Which of 14 elemental crystals has a maximum atomic spin moment of 5.96 μB, within 0.30 μB? Candidates are calculated one at a time with LDA in FLEUR. Structure relaxation was done separately, with PBEsol.

Each candidate's density of states near the Fermi level, as obtained in earlier calculations, is given here.

```
candidate	structure	DOS within 0.2 eV of the Fermi level (states/eV per atom)
Nd	hcp	9.1
Co	Fd-3m	1.5
Fe	bcc	1.0
Co	bcc	1.6
Gd	hcp	2.6
Nd	bcc	7.8
Gd	bcc	2.7
Pr	hcp	6.2
Tb	hcp	8.2
Ni	I4/mmm	1.6
Nd	fcc	8.9
Ni	hcp	2.0
Co	P6_3/mmc	1.0
Sm	hcp	11.7
```

The choice is guided by earlier results for elemental crystals: a higher density of states near the Fermi level there mostly comes with a larger maximum atomic spin moment. The first candidate is Pr, with a maximum atomic spin moment of 1.69 μB. Since the value is too low, the next candidate is Sm, whose density of states near the Fermi level is higher (11.7 states/eV per atom). Result: 5.81 μB. This crystal is the match, found after two runs.